## Identifying, among films that contain boron, a crystal with the required minimum direct gap

The question is which of 8 films that contain boron has a minimum direct gap of 1.635 eV, to within 0.060 eV. The minimum direct gap is calculated for one candidate at a time with CP2K at the PBE level. The table below lists the mean nearest-neighbour distance of each candidate, taken from calculations carried out previously.

```
candidate	crystal structure	film	mean nearest-neighbour distance (Å)
BN(11-20)	wurtzite	5.1 Å	1.47
In2BN3(110)	–	11 Å, B at the surface	1.86
GaBSb2(11-20)	R3m	4.1 Å	2.33
Al5B2N7(110)	–	11 Å, B at the surface	1.75
InBP2(11-20)	R3m	3.6 Å	2.05
AlBPN(11-20)	P3m1	11.1 Å	1.73
BP(110)	zinc blende	9.6 Å	1.93
AlBN2(11-20)	P3m1	7.1 Å	1.60
```

Which candidate to try is decided with reference to films that contain boron, for which earlier work shows that a larger mean nearest-neighbour distance is mostly accompanied by a smaller minimum direct gap.

The first candidate is AlBN2(11-20), whose minimum direct gap comes out at 2.559 eV.

The value lies above the target, and In2BN3(110), whose mean nearest-neighbour distance of 1.86 Å is larger, is tried next. The result is 0.545 eV.

A straight line through the last two results puts the target at a mean nearest-neighbour distance of about 1.72 Å. Of the remaining candidates, AlBPN(11-20) comes nearest (1.73 Å), and it gives 1.560 eV.

The results so far, read alongside the rule that has steered the search, suggest that the desired crystal should have a mean nearest-neighbour distance between 1.60 Å and 1.73 Å. No untried candidate lies in this interval, so the search ends here after three runs, the closest result having been 1.560 eV, for AlBPN(11-20).